# Selecting from crystals of space group R3m by minimum optical phonon frequency

Among 16 crystals of space group R3m, we look for a minimum optical phonon frequency of 82 cm⁻¹ within 3 cm⁻¹, computing each candidate with PBE in the unnamed plane-wave code. Earlier calculations give the bulk modulus for every candidate, as the following table shows.

| candidate | bulk modulus (GPa) |
|---|---|
| CaSiGe | 55.75 |
| YSc2GaN4 | 184.13 |
| TaAu3Se3S | 31.15 |
| GaIn4P5 | 61.62 |
| K4ZnSbAs | 13.56 |
| InBSbP | 68.75 |
| MgZn4S5 | 65.82 |
| Zn3Be2Te3Se2 | 52.15 |
| TiZnSeC | 54.16 |
| ZnHg3Se3S | 47.34 |
| InAuSb2 | 45.38 |
| GeSnTeSe | 32.02 |
| Si4SnC5 | 188.05 |
| In2AsP | 53.51 |
| In3BAs2P2 | 61.17 |
| GaInBiP | 44.98 |

Earlier results for crystals of space group R3m show that those with a higher bulk modulus mostly have a higher minimum optical phonon frequency. This guides the choice of the next candidate.

1. We start with Si4SnC5. The calculation gives 100 cm⁻¹.
2. The result lies above the target. We move to a lower bulk modulus and choose YSc2GaN4 (184.13 GPa), which yields 82 cm⁻¹.

The calculation for YSc2GaN4 gives 82 cm⁻¹, which lies within the tolerance. The search ends after two runs.